# Searching zirconium vacancies for a target defect formation energy

This search goes through 13 zirconium vacancies one at a time, calculating the defect formation energy with r2SCAN in VASP 6.6.1, until one reaches 1.3 eV within 0.1 eV. The table gives the outward shift of the neighbours of each candidate, taken from earlier calculations.

<table>
<tr><th>candidate</th><th>crystal structure</th><th>defect</th><th>mean outward shift of neighbours (Å)</th></tr>
<tr><td>ZrNbO4</td><td>P-4m2</td><td>Zr vacancy, cell of 23 atoms</td><td>0.3</td></tr>
<tr><td>Zr2Hf3N5</td><td>R-3m</td><td>Zr vacancy, cell of 29 atoms</td><td>0.1</td></tr>
<tr><td>ZrHfSe4</td><td>R-3m</td><td>Zr vacancy, cell of 23 atoms</td><td>0.1</td></tr>
<tr><td>ZrNbCN</td><td>P3m1</td><td>Zr vacancy, cell of 35 atoms</td><td>0.1</td></tr>
<tr><td>Sc3ZrN4</td><td>Pm-3m</td><td>Zr vacancy, cell of 31 atoms</td><td>0.1</td></tr>
<tr><td>ZrHfN2</td><td>P-6m2</td><td>Zr vacancy, cell of 35 atoms</td><td>0.1</td></tr>
<tr><td>ZrSi2</td><td>Cmcm</td><td>Zr vacancy, cell of 29 atoms</td><td>−0.1</td></tr>
<tr><td>Zr3CN2</td><td>I4/mmm</td><td>Zr vacancy (next to 1 C and 5 N), cell of 29 atoms</td><td>0.1</td></tr>
<tr><td>Zr5CN4</td><td>C2/m</td><td>Zr vacancy (next to 6 N), cell of 29 atoms</td><td>0.1</td></tr>
<tr><td>ZrAl2</td><td>P6_3/mmc</td><td>Zr vacancy, cell of 35 atoms</td><td>0.0</td></tr>
<tr><td>Zr2Ir</td><td>I4/mcm</td><td>Zr vacancy, cell of 23 atoms</td><td>0.0</td></tr>
<tr><td>Zr6CN5</td><td>P-3m1</td><td>Zr vacancy (site 2 of 3), cell of 35 atoms</td><td>0.1</td></tr>
<tr><td>ZrSe2</td><td>P2_1/c</td><td>Zr vacancy, cell of 23 atoms</td><td>0.1</td></tr>
</table>

The choice is guided by earlier results for zirconium vacancies: in these, a larger outward shift of the neighbours usually comes with a higher defect formation energy.

For the Zr vacancy in Zr2Hf3N5, the first candidate, the defect formation energy is 2.1 eV. Too high. A smaller outward shift of the neighbours should help, so the Zr vacancy in ZrAl2 (0.0 Å) comes next, giving 1.3 eV. This is the crystal sought, so the search ends here.